**Which uniaxial strain along x yields the wanted band gap in K2S (antifluorite)**

At what uniaxial strain along x does the band gap of K2S (antifluorite) reach 2.42 eV, within 0.01 eV? Calculations with PBE in the unnamed code answer this. The choice of setting is limited to -5.14, -3.11, 0 and +1.54 %.

The first setting tried is −3.11 %. It yields 2.38 eV.

The result lies below the target. Which way to move is not yet clear, so a second run follows at +1.54 %. It gives 2.27 eV.

A linear estimate from the last two points gives about −4.8 %. We run the closest available setting, −5.14 %, and get 2.42 eV.

The target is 2.42 eV, and this result lies within the tolerance. We stop here.